The task is to find the strain along [100] under uniaxial stress that gives BiI (C2/m) a band gap of 0.63 eV, to within 0.01 eV. The band gap is calculated with PBE+D3(BJ) in CP2K. Runs are possible at 0, +0.75, +1.5 and +2.25 % and at no other setting.

A first calculation at 0 % gives 0.60 eV. The opening run sat at one end of the range of settings. Its value is too low. This leaves only the settings on one side. The search continues with +1.5 %, which yields 0.67 eV. A linear estimate from the last two runs puts the target near +0.64 %. We run at +0.75 %, the closest available setting, and obtain 0.63 eV. This meets the target of 0.63 eV within the tolerance. The search stops after three runs.